Band gap of PtSnS4 (P3m1) as a function of biaxial strain in the (0001) plane

The biaxial strain in the (0001) plane is varied until the calculated band gap of PtSnS4 (P3m1) comes within 0.01 eV of 1.30 eV. All runs use G0W0@PBEsol in VASP. The structures used here had been relaxed previously with a separate method, rev-vdW-DF2. Results may be obtained at -3, -2, -1 and 0 %, but not at intermediate or other settings.

Starting at 0 %, the calculation gives 1.22 eV.

The value from the first run was too low, and that run already used an extreme setting. So the search can only go one way. -1 % comes next and gives 1.30 eV.

This satisfies the tolerance. In total the search comprised two runs.